Goal: among 8 crystals of space group P6_3mc, find one with a maximum zone-centre phonon frequency without LO shift of 877.27 cm⁻¹, within 20.00 cm⁻¹. Maximum zone-centre phonon frequency without LO shift is calculated one candidate at a time with PET-MAD-S 1.6 in UPET. The table lists the known mean atomic mass of each candidate.

| candidate | mean atomic mass (u) |
|---|---|
| MgZnSe2 | 62 |
| NaZnP | 40 |
| TiSi2C3 | 23 |
| MoSiC2 | 37 |
| MgCdSe2 | 74 |
| BeAuSb | 109 |
| LuCdGe | 120 |
| MgHgSe2 | 96 |

For crystals of space group P6_3mc, a higher mean atomic mass has mostly gone with a lower maximum zone-centre phonon frequency without LO shift in earlier results. That trend steers the selection.

Starting with NaZnP, the maximum zone-centre phonon frequency without LO shift comes out as 327.33 cm⁻¹. This lies below the target. A crystal with a lower mean atomic mass is tried next: TiSi2C3, at 23 u. The result is 865.05 cm⁻¹. This crystal meets the target within tolerance. The search stops here.